Among 9 crystals of space group P1, I searched for one whose band gap equals 1.679 eV to within 0.080 eV, using PBEsol calculations in GPAW, one candidate at a time. The following table lists the mean atomic mass of each candidate, which was known before the search.

| candidate | mean atomic mass (u) |
|---|---|
| Al3Ga5Te2Se2S4 | 60.68 |
| SiGeSnPb2C3 | 83.73 |
| Te5Se | 119.50 |
| Ge2Sn2TeSeS2 | 81.67 |
| Al3InB2N6 | 25.12 |
| Li2Sb2Se3S | 65.80 |
| ZnGa2S4 | 47.58 |
| La8Se3S5O4 | 78.62 |
| Si2SnS5O | 39.02 |

To choose among the candidates, I relied on earlier results for crystals of space group P1: in these, the band gap is mostly smaller where the mean atomic mass is higher.

For the first candidate, Al3InB2N6, the calculation gives 3.154 eV. To bring the result down, I turned to Al3Ga5Te2Se2S4, which has a higher mean atomic mass of 60.68 u. Its result is 1.262 eV. From a linear estimate based on the last two results, the target corresponds to a mean atomic mass near 52.84 u. The closest remaining candidate is ZnGa2S4, with 47.58 u. Its result is 1.612 eV. That is within the tolerance of the target, and I stopped the search at this crystal.